BeTe (NiAs type): setting the lattice parameter a by pressure

The question is which pressure brings the lattice parameter a of BeTe (NiAs type) to 3.68 Å, within 0.01 Å. Calculations with PET-OMAD-S in UPET 0.3.1 answer it. Runs are possible only at 0, 5, 10 and 20 GPa.

Starting at 0 GPa yields 3.82 Å.

So far the result is too high. Since pressure usually shortens the lattice parameters, the next setting is 5 GPa. It gave 3.73 Å.

The linear estimate from the last two runs is about 7.8 GPa. The closest setting on offer is 10 GPa. The result is 3.68 Å.

The result lies within the tolerance. No further runs are needed.